Goal: pick, from 15 crystals of space group Amm2 that contain oxygen, a crystal with a density of 6.3 g/cm³ within 0.1 g/cm³. The density comes from MACE-MPA-0 runs in MACE, one candidate at a time.

The mean atomic mass is known beforehand for each candidate:

| candidate | mean atomic mass (u) |
|---|---|
| WMoTeO9 | 46 |
| Ba2SrTi3O9 | 43 |
| BaSiO3 | 43 |
| TaNbTl6O8 | 102 |
| CaTiO3 | 27 |
| NbPb2BiO6 | 81 |
| Li12Bi4SO11 | 40 |
| Ca3LaTaAl3O12 | 36 |
| Ca2ScTaO6 | 40 |
| La2YAlO6 | 49 |
| Ti5TaO10 | 36 |
| Ti5NbO10 | 31 |
| Ti5VO10 | 28 |
| BaCaSn2O6 | 51 |
| Sr2ZrPbO6 | 57 |

Among crystals of space group Amm2 that contain oxygen, those with a higher mean atomic mass mostly have a higher density, according to earlier results. We use this to choose the next candidate.

We start with WMoTeO9, which gives 5.4 g/cm³. Below target. Next comes Sr2ZrPbO6, with a higher mean atomic mass (57 u), and the result is 6.1 g/cm³. Too low. The next choice is NbPb2BiO6, with a higher mean atomic mass of 81 u, and it returns 7.7 g/cm³. After three runs, the search stops with no hit. The rule that guides it points to a mean atomic mass from 57 u to 81 u, and the remaining candidates all lie outside that window. Sr2ZrPbO6 comes closest, with 6.1 g/cm³.